### Search among crystals that contain arsenic for a target shear modulus

Which of 11 crystals that contain arsenic has a shear modulus of 34 GPa, within 1 GPa? I calculated the shear modulus with PBEsol in VASP, one candidate at a time. The following table shows, for every candidate, the volume per atom known from earlier calculations.

```
candidate,structure,volume per atom (Å³)
Al4As3P,Amm2,22.277
CuAsN2,I-42d,11.111
LaAs,NiAs type,29.470
Al3Ga3Sb2As3P,P31m,24.148
Ga3As2P,I-4m2,21.798
Al3Ga2SbAs4,R3m,24.058
Al2BSbAs2,Imm2,21.288
Zn4InAs3,P4/mmm,20.235
Ca6As3BrCl2,P31m,29.685
In3AsPN,Imm2,22.453
Y4As2S3,P-6m2,24.602
```

I relied on a trend seen in earlier results for crystals that contain arsenic: where the volume per atom is larger, the shear modulus mostly falls. I started with CuAsN2, which gives 68 GPa. The result lies above the target, so the next candidate was Al2BSbAs2, with a larger volume per atom of 21.288 Å³. Its result is 48 GPa. A straight line through the last two results puts the target at a volume per atom of about 28.412 Å³. Of the remaining candidates, LaAs comes nearest, at 29.470 Å³. It gives 34 GPa. This crystal meets the target of 34 GPa, and I ended the search here.